At which biaxial strain in the (100) plane does the strain normal to the plane of TiTaNbCo9 (P4mm) reach 0.93 %, within 0.20 %? Runs with MACE-MPA-0 in MACE 0.3.16 answer this. Runs are restricted to -1.6, -0.8, +0.8 and +1.6 %, and the search is confined to these settings.

First, +0.8 %: the run gives -0.90 %.

It is known that a crystal that is stretched in a plane usually gets thinner across it. Because the current value is too low, the next run used -0.8 % and obtained 0.87 %. This is within the tolerance. The search is complete after two runs.